## Finding the right share of O replaced by S for a chosen band gap in MgO (rock salt)

Calculations with HSEsol, run in VASP 6.6.1, are used here to find the share of O replaced by S that brings the band gap of MgO (rock salt) to 4.433 eV within 0.100 eV. The atoms sit where a prior relaxation with PBEsol placed them. Not every setting is open to calculation. Runs can be carried out at 0, 25, 50 and 100 % only.

Starting at 100 %, the calculation gives 3.756 eV. A shortfall at the very edge of the range tells us where not to look. The search therefore continues on the one remaining side with 25 %, which returns 5.237 eV. Drawing a straight line through the last two results points to roughly 66 %. The closest setting on offer, 50 %, yields 4.461 eV. This run at 50 % gives 4.461 eV, close enough to 4.433 eV. The search took three runs.

All the runs mentioned so far appear in the table below, listed in the order in which they were made.

```
share replaced (%)	band gap (eV)
100	3.756
25	5.237
50	4.461
```